Calculations with spline MEAM in LAMMPS determine at which pressure the mean nearest-neighbour distance of Ti (P6/mmm) reaches 2.64 Å within 0.01 Å. Runs exist for 0, 3, 6 and 12 GPa and for no other setting.

A first run at 0 GPa gives 2.71 Å. The value so far is too high. Since pressure usually brings the atoms closer together, the next setting is 3 GPa, which gives 2.69 Å. A straight line through the last two runs reaches the target at about 10.5 GPa. The nearest available setting, 12 GPa, gives 2.64 Å. The result matches the target of 2.64 Å within tolerance, and no further runs are needed.